Selection among crystals that contain nitrogen by minimum direct gap

The search covers 12 crystals that contain nitrogen. Target: a minimum direct gap of 1.132 eV, tolerance 0.050 eV. Each candidate is calculated separately with HSEsol in VASP 6.6.1. Before these calculations, all structures had been relaxed with PBE.

The table below gives the mean atomic mass of every candidate, which is known beforehand.

| candidate | structure | mean atomic mass (u) |
|---|---|---|
| Sc7GaN8 | P2/m | 31 |
| Ti5SiN8 | I-4 | 27 |
| Al2GaInN4 | P3m1 | 37 |
| HfCdSbN | P3m1 | 107 |
| ScInN2 | R3m | 47 |
| Y3GaN4 | P3m1 | 49 |
| Sc3InN4 | Pm-3m | 38 |
| NbN | I4_1md | 53 |
| Sc3InN4 | Pmmm | 38 |
| AlIn3N4 | P3m1 | 53 |
| Sc2AlN3 | I4/mmm | 26 |
| AlB2N3 | Imm2 | 15 |

Among crystals that contain nitrogen, mean atomic mass and minimum direct gap mostly move in opposite directions in earlier results: a higher mean atomic mass goes with a smaller minimum direct gap. The search uses this.

1. First run: Sc7GaN8, giving 1.194 eV.
2. The result is above the target, so the next candidate has a higher mean atomic mass: Al2GaInN4, at 37 u. It gives 2.269 eV.
3. The rule of thumb fails for Al2GaInN4, whose result moved away from the target. The mean atomic mass is not the sole influence. Further candidates follow. Since the value exceeds the target, NbN is chosen next for its higher mean atomic mass of 53 u. Result: 1.111 eV.

This is the crystal sought, and the search ends.